Among 9 crystals that contain indium, one with a Debye temperature within 10.0 K of 486.7 K is sought. Calculations with SevenNet-0 in SevenNet are run for one candidate at a time.

For each candidate, the mean nearest-neighbour distance is already known from earlier calculations:

| candidate | structure | mean nearest-neighbour distance (Å) |
|---|---|---|
| In4As3P | P3m1 | 2.6319 |
| Al2GaInO6 | Pm | 1.8793 |
| AlIn2As3 | P3m1 | 2.5728 |
| ScInN2 | Pmn2_1 | 2.1273 |
| ScInO3 | C2/m | 2.0704 |
| Sc4InN5 | R-3m | 2.2611 |
| ScAlGaInS6 | R3 | 2.4563 |
| Al3In5O12 | P1 | 1.9791 |
| ScInN2 | P-4m2 | 2.1319 |

The choice of candidates follows a pattern seen in earlier results for crystals that contain indium: a larger mean nearest-neighbour distance mostly comes with a lower Debye temperature. The first candidate is ScInN2 (Pmn2_1), and its Debye temperature comes out as 404.2 K. With the result too low, Al3In5O12 follows, having a smaller mean nearest-neighbour distance of 1.9791 Å. It gives 486.0 K. This is the crystal that was looked for, so the search ends here.